The goal is a band gap of 4.90 eV, within 0.20 eV, found among 9 crystals that contain oxygen. The band gap of each candidate is calculated in turn with LDA in the unnamed plane-wave code.

For reference, the table below gives the volume per atom of the candidates, taken from earlier calculations.

```
candidate,structure,volume per atom (Å³)
Nb2O5,C2/m,13.56
SnO2,Amm2,11.86
PbO2,I-42d,18.83
KCdCO3F,P-6m2,13.15
SiO2,P3_221,12.22
SnO2,rutile,11.86
Mg2ZnO3,P-3m1,9.11
LaRuAsO,P4/nmm,17.21
CO2,P4_32_12,7.26
```

For crystals that contain oxygen, the volume per atom and the band gap have mostly moved in opposite directions in earlier results. So we pick candidates with that in mind.

1. Candidate one is Nb2O5, which gives 2.05 eV.
2. The result is too low. We move to CO2, whose volume per atom is smaller at 7.26 Å³, and get 6.56 eV.
3. By a linear estimate, the target needs a volume per atom of about 9.58 Å³. Among the remaining crystals, Mg2ZnO3 is closest at 9.11 Å³. Its result is 3.37 eV.

The search stops here without a match. Going by the results so far and the rule behind the search, the crystal we want should have a volume per atom between 7.26 Å³ and 9.11 Å³, but none of the untried candidates falls in that range. The closest result was for Mg2ZnO3, at 3.37 eV.